### Pressure as a route to a target lattice parameter c in NbW5 (Cmmm)

Calculations with PET-MAD-S 1.6 in UPET 0.3.1 are used to find at which pressure the lattice parameter c of NbW5 (Cmmm) comes to 13.5273 Å, within 0.0100 Å. Runs could be performed at 0, 3, 6 and 12 GPa and at no other settings.

To begin with, a run at 6 GPa gives 13.4941 Å. Here the value was too low, and pressure usually shortens the lattice parameters. The next setting chosen on that basis was 3 GPa, giving 13.5576 Å. No setting met the target. The neighbouring settings 3 GPa and 6 GPa bracket the target of 13.5273 Å, but neither result falls within the tolerance. The closer of the two is 3 GPa, with 13.5576 Å, and a straight line between the two results reaches the target at about 4.4 GPa.